### On the pressure at which AlP (zinc blende) attains a prescribed mean nearest-neighbour distance

To find the pressure that brings the mean nearest-neighbour distance of AlP (zinc blende) to 2.306 Å within 0.003 Å, a series of PET-MAD-S 1.6 calculations was run in UPET 0.3.1. Calculations are, however, available only at 0, 2, 4, 6 and 8 GPa, so the answer must be drawn from these settings alone.

A first calculation at 0 GPa produces 2.371 Å.

It is known that pressure usually brings the atoms closer together. As the result obtained so far is too high, the search moves accordingly to 4 GPa, where the value is 2.335 Å.

On a linear estimate, the target should be met at approximately 7.2 GPa. The closest setting on offer is 8 GPa, and there the result is 2.306 Å.

This agrees with the target of 2.306 Å to within the tolerance, and the search ends after three runs.